Finding a target effective hole mass among crystals of four elements

Among 9 crystals of four elements, we look for one whose effective hole mass is 0.66 mₑ, to within 0.01 mₑ. Each candidate is calculated separately with PBE+D3, using CP2K. All structures had first been relaxed with PBEsol, and the calculations were then done on those structures. From earlier calculations, the band gap of each candidate is already known. The values are listed below.

```
candidate,band gap (eV)
Al3GaIn3P7 (R3m),1.0
CsLiPb2Br6 (P4/mmm),1.4
Zn2Cd2TeSe3 (Cm),0.4
K2LuAgI6 (Fm-3m),2.2
Al6GaBN8 (F-43m),3.2
Mg2ZnHg2Te5 (Cm),0.7
Cs2LuAgI6 (Fm-3m),2.2
Al4GaInP6 (C222),1.7
Zn2Cd3HgTe6 (P1),0.6
```

Earlier results for crystals of four elements show that those with a larger band gap mostly have a larger effective hole mass. We use this to guide the choice of candidates.

The first candidate is Mg2ZnHg2Te5, and its effective hole mass comes out as 0.17 mₑ. We are below the target, and a crystal with a larger band gap comes next: Al6GaBN8, at 3.2 eV. Its result is 0.66 mₑ. Al6GaBN8 meets the target with 0.66 mₑ, against 0.66 mₑ, after two runs.